We are looking for a crystal among 8 films that contain silver whose density of states near the Fermi level is 0.5 states/eV per atom, give or take 0.1 states/eV per atom. Each candidate is calculated separately with PBE in VASP.

For each candidate, the mean nearest-neighbour distance is known from previous calculations:

| candidate | crystal structure | film | mean nearest-neighbour distance (Å) |
|---|---|---|---|
| AgPd2(110) | – | 8 Å, Ag at the surface | 2.7869 |
| MgAlAg2(110) | Heusler | 4.6 Å | 2.7936 |
| LiFe2AgAs2(100) | – | 8 Å, Ag at the surface | 2.4408 |
| AgSe(110) | zinc blende | 6.3 Å | 2.5301 |
| TiAlAgRu(110) | F-43m | 4.4 Å | 2.5119 |
| InAg(100) | – | 7 Å, In at the surface | 2.9603 |
| AgPt(11-20) | WC type | 5.6 Å | 2.6913 |
| CuAgS2(010) | P2_1/c | 4.7 Å | 2.2958 |

Within films that contain silver, earlier results link the two properties. Crystals with a larger mean nearest-neighbour distance mostly have a lower density of states near the Fermi level, and we pick the next candidate with this in mind.

First we calculate AgSe(110) and get 1.4 states/eV per atom. We are above the target. The next crystal, InAg(100), has a larger mean nearest-neighbour distance (2.9603 Å) and gives 0.4 states/eV per atom. That matches the target within the tolerance, and the search ends with this crystal.